Searching sheets that contain gallium for a wanted band gap

Which of 13 sheets that contain gallium has a band gap of 0.4 eV, within 0.1 eV? To answer this, we run PBE+D3(BJ) calculations in Quantum ESPRESSO, one candidate at a time.

Each candidate's mean nearest-neighbour distance is known from earlier calculations. The values are as follows.

| candidate | form | mean nearest-neighbour distance (Å) |
|---|---|---|
| GaInSe2 | parallel, Se over Ga | 2.57 |
| GaSe | single layer | 2.46 |
| GaTe | single layer | 2.56 |
| GaInSeS | turned 180°, Se over S | 2.51 |
| GaSbTeSe2 | single layer | 2.76 |
| Ga2SeS | turned 180°, S over Se | 2.41 |
| GaInO2 | turned 180°, O over In | 2.05 |
| GaInS2 | turned 180°, S over S | 2.45 |
| GaIn3S4 | single layer | 2.46 |
| LaGaTe3 | single layer | 2.81 |
| Ga2TeSe | single layer | 2.51 |
| GaTlSeS | single layer | 2.54 |
| Ga4N3Cl3 | single layer | 1.97 |

The choice follows a trend from earlier results. In sheets that contain gallium, the band gap is mostly smaller when the mean nearest-neighbour distance is larger.

We start with Ga2TeSe, whose band gap comes out at 1.2 eV. With the result above the target, we turn to a larger mean nearest-neighbour distance. The candidate GaSbTeSe2 has a mean nearest-neighbour distance of 2.76 Å and gives 0.4 eV. The result falls within the tolerance, so this is the crystal the search is after.